Calculations with PBE+D3(BJ) in VASP were made to find at which share of Se replaced by S the formation energy of Sb2Se3 (Pnma) would come to -0.378 eV/atom, with a tolerance of 0.002 eV/atom. Calculations could be performed at 0, 16.7, 58.3, 91.7 and 100 %, and at these settings alone.

The value obtained in the first run, at 16.7 %, was -0.282 eV/atom.

As the result lay above the target and the direction was not yet known, a second run was made at 58.3 %. This gave -0.332 eV/atom.

The last two runs, joined by a straight line, pointed to about 96.6 %. The next run was therefore made at 100 %, the nearest setting available, and gave -0.384 eV/atom.

A linear estimate from the last two runs placed the target near 95.2 %. The run was made at the nearest available setting, 91.7 %, and gave -0.373 eV/atom.

The results for 91.7 % and 100 %, two neighbouring settings, bracketed the target of -0.378 eV/atom without either lying within the tolerance, so no setting was found. The closest result, -0.373 eV/atom, came from 91.7 %. A linear estimate put the crossing at about 95.5 %.